For HfO2 (P4_2/nmc), the band gap should reach 5.91 eV, give or take 0.02 eV. The setting varied is the biaxial strain in the (001) plane, and each run uses G0W0@PBE in VASP 6.6.1. All calculations start from structures that had already been relaxed with PBE. Runs are available only at the following settings: -1, 0, +1 and +2 %.

The first calculation is done at 0 % and comes out at 6.05 eV. Since the result lies above the target and one run says nothing about the trend, a second run is made at −1 %. It yields 6.08 eV. The last step went the wrong way, so the next run is at +1 %, on the other side. It gives 5.91 eV. This meets the target: +1 %, with 5.91 eV.